# Determination of the strain along [11-20] under uniaxial stress at which LaPt2Si (R-3m) attains a target volume per atom

The question addressed was at which strain along [11-20] under uniaxial stress the volume per atom of LaPt2Si (R-3m) attains 19.83 Å³, within 0.01 Å³. It was answered by PBEsol calculations performed with GPAW. Runs are available at -1, 0, +1 and +2 % only.

Initially, +2 % was used, and 20.00 Å³ was obtained. A value that is too high has been obtained up to this point. Since stretching a crystal usually gives it more volume, the setting 0 % is selected next, and the result is 19.88 Å³. Drawing a straight line through the last two points yields about -0.8 % for the target. The next run was therefore performed at -1 %, giving 19.83 Å³. The tolerance is met, and the search is concluded with three runs in total.